Which of these 11 crystals that contain germanium has a band gap of 1.78 eV, within 0.10 eV? I calculate the band gap one candidate at a time, with r2SCAN in the unnamed plane-wave code.

Earlier calculations give the mean nearest-neighbour distance of each candidate:

| candidate | structure | mean nearest-neighbour distance (Å) |
|---|---|---|
| Fe6Ge2C | P-62m | 2.25 |
| FeAg2GeSe4 | Pmn2_1 | 2.45 |
| Ti2NiSi2Ge | C2 | 2.56 |
| Hf2SiGeO8 | I-4m2 | 1.75 |
| CoAgGe2 | Pmn2_1 | 2.42 |
| SrGe2PbO6 | P4/mmm | 2.06 |
| BeGeAs2 | I-42d | 2.30 |
| Ge2N2O | Cmc2_1 | 1.78 |
| ZrTiSi2Ge2 | F222 | 2.64 |
| NbRuGe | P-6m2 | 2.60 |
| Ti2TaGe6 | C222 | 2.66 |

My choice follows earlier results for crystals that contain germanium, in which the band gap is mostly smaller where the mean nearest-neighbour distance is larger. I start with Fe6Ge2C. Its band gap comes out at 0.00 eV. That is below the target. Next is Ge2N2O, with a smaller mean nearest-neighbour distance of 1.78 Å. Result: 3.39 eV. A linear estimate gives a mean nearest-neighbour distance of about 2.00 Å. Among the remaining candidates, SrGe2PbO6 is closest with 2.06 Å. It gives 0.61 eV. The search did not find the crystal. I expect its mean nearest-neighbour distance to be between 1.78 Å and 2.06 Å, given the results so far and the rule that guided the search. No untried candidate lies in that window. The nearest was SrGe2PbO6, at 0.61 eV.